Search among 13 crystals that contain gallium for an effective electron mass of 0.37 mₑ within 0.02 mₑ, calculating one candidate at a time with BLYP in SIESTA 5.4.2. Structures were relaxed beforehand with PBE.

From earlier calculations, the candidates have the following band gaps.

```
candidate         band gap (eV)
Ga2InAsP2 (Imm2)          0.466
ScAlGa2O6 (R3)            3.374
ScGaIn3N5 (R3m)           0.449
Al2Ga3AsP4 (R3m)          1.385
Sc2AlGaO6 (R3)            4.109
ScAl2GaO6 (Cm)            3.468
GaBO3 (R-3c)              3.690
YGaIn3N5 (R3m)            0.310
Al4GaAs4P (R3m)           1.339
AlGaIn2N4 (Cm)            0.910
Y3GaIn2N6 (P4mm)          0.351
Y2AlGaO6 (R3)             3.449
AlGaO3 (C2/m)             3.039
```

Earlier results for crystals that contain gallium show that those with a larger band gap mostly have a larger effective electron mass. This guides the choice. Beginning with Y3GaIn2N6, the result is 0.10 mₑ. The result is too low, so AlGaO3 follows, its band gap larger at 3.039 eV. Result 0.32 mₑ. By a straight line through the last two points, the target lies near 3.650 eV in band gap. GaBO3 (3.690 eV) is nearest and gives 0.55 mₑ. The last two results, joined by a straight line, reach the target at a band gap of approximately 3.181 eV. The next candidate is therefore ScAlGa2O6 (3.374 eV), giving 0.37 mₑ. It is within tolerance, so this is the crystal sought.